### Finding the biaxial strain in the (001) plane at which Al2Ni9Pd (P4/mmm) reaches a given maximum atomic spin moment

Consider Al2Ni9Pd (P4/mmm). Calculations with PBE in FLEUR MaX-R8.1 are used to find the biaxial strain in the (001) plane at which its maximum atomic spin moment equals 0.43 μB, to within 0.01 μB. Only the settings -3, -2, -1 and 0 % are open to calculation, so the search proceeds over this list alone.

We begin at -3 % and obtain 0.39 μB. The first run sat at the very edge of the available settings, and its value came out too low. That leaves only one direction in which to move, so the next run uses -2 %. The result is 0.43 μB. This falls within the tolerance, and with it the search ends after two runs in all.